### Determination of the thickness of a film with (10-10) faces at which CdSe (wurtzite) attains a given electron affinity

The question to be answered is at which thickness of a film with (10-10) faces the electron affinity of CdSe (wurtzite) reaches 4.27 eV, within 0.02 eV. It is answered by calculations with PBE+D4 in CP2K 2026.2. Calculations can be carried out at the following settings only: 7.5, 11.2, 14.9 and 18.7 Å.

A starting value of 4.58 eV is obtained at 14.9 Å. This is too high, and from a single run the direction of the next step cannot be known. A second run is therefore made at 18.7 Å, giving 4.68 eV. The last step went the wrong way, so the setting is moved to the other side, to 7.5 Å. This gives 4.27 eV. The required value, 4.27 eV, is reproduced within the tolerance, and the search is concluded.